How I found the pressure for a chosen elastic constant C11 in TlBiS2 (R-3m)

To find the pressure that brings the elastic constant C11 of TlBiS2 (R-3m) to 103 GPa (within 2 GPa), I ran a series of PET-OMAD-S calculations in UPET. Keep in mind that I can only compute at 0, 2, 4 and 6 GPa.

At 2 GPa the first calculation gives 90 GPa. That is too low, and one run doesn't tell me which way to go, so I made a second run at 0 GPa. It gives 78 GPa. Linearly, the last two runs point to about 4.2 GPa. I used 4 GPa, the nearest available setting, which comes out at 103 GPa. That falls inside the tolerance, and the search took three runs in total.